The band gap of crystals of space group Cm that contain arsenic and a search for a target value

The task is to find which of 11 crystals of space group Cm that contain arsenic comes to a band gap of 0.783 eV, allowing 0.050 eV. The candidates are calculated with HSE06@PBE in GPAW, one at a time. The crystal structures used here had been relaxed beforehand with a different method, PBE.

For every candidate, the mean atomic mass is already available, as shown below.

<table>
<tr><th>candidate</th><th>mean atomic mass (u)</th></tr>
<tr><td>Al2Ga4As3P3</td><td>54.2</td></tr>
<tr><td>AlIn2As3</td><td>80.2</td></tr>
<tr><td>Al5GaInAs6P</td><td>57.1</td></tr>
<tr><td>AlGaIn3As2P3</td><td>68.4</td></tr>
<tr><td>Al3As2P</td><td>43.6</td></tr>
<tr><td>Al2Ga2Sb3As</td><td>79.2</td></tr>
<tr><td>Al6SbAs4P</td><td>51.2</td></tr>
<tr><td>AlGaIn2As2P2</td><td>67.3</td></tr>
<tr><td>Al3AsP2</td><td>36.3</td></tr>
<tr><td>Ga6As5P</td><td>68.7</td></tr>
<tr><td>Al6Sb2As3P</td><td>55.1</td></tr>
</table>

Earlier results for crystals of space group Cm that contain arsenic show that those with a higher mean atomic mass mostly have a lower value of the band gap. This was used to guide the choice of candidates.

For the first candidate, Al5GaInAs6P, the calculated band gap is 1.854 eV. Since the result is above the target, a crystal with a higher mean atomic mass is chosen next. This is AlIn2As3, whose mean atomic mass is 80.2 u, and it gives 0.683 eV. A linear estimate points to a mean atomic mass of about 78.2 u. Among the remaining crystals, Al2Ga2Sb3As is closest (79.2 u). For it, 0.788 eV is found. The result is within the tolerance, which means this crystal is the answer, found after three runs.